## Finding the pressure that gives Li2InSn (Heusler) a target change in volume per atom

For Li2InSn (Heusler), find the pressure that gives a change in volume per atom of -13.29 %, to within 0.50 %. You compute each setting with PBEsol in VASP. Only the settings 2, 4, 6 and 8 GPa are available for runs.

The first run, at 6 GPa, gives -11.07 %. The value is above the target. A single run gives no direction, so you try 8 GPa next and get -13.62 %.

This lies within the tolerance, so the search stops. The interpolated setting for exactly -13.29 % is about 7.74 GPa.